The question was what pressure brings the volume per atom of YC2 (I4/mmm) to 13.3 Å³, give or take 0.1 Å³. I searched for the answer with SevenNet-0 in SevenNet 0.13.0. The settings available to me are 0, 3, 6 and 12 GPa, and nothing in between.

I started at 3 GPa and got 13.7 Å³. The value so far was too high. Since pressure lowers the volume per atom, I knew which side to go to, and the next run at 6 GPa gave 13.4 Å³. That falls within the tolerance, so I did not need further runs. It took two runs in all.